Log: uniaxial stress of BaTiO3 (R3m) as a function of strain along [0001] under uniaxial stress

Target for BaTiO3 (R3m): a uniaxial stress of 1.6 GPa, within 0.4 GPa. I change the strain along [0001] under uniaxial stress and calculate each setting with PET-OMat-S in UPET. Runs are possible at -2, -1, +1 and +2 % and at no other setting.

The first run, at −2 %, gives −4.2 GPa.

Result is too low. From physics, more stretching needs more tensile stress. Next I ran −1 %, and it gave −2.0 GPa.

Drawing a straight line through the last two points puts the target near +0.6 %. At +1 %, the nearest available, the result is 1.8 GPa.

This is within tolerance, so the search ends after three runs.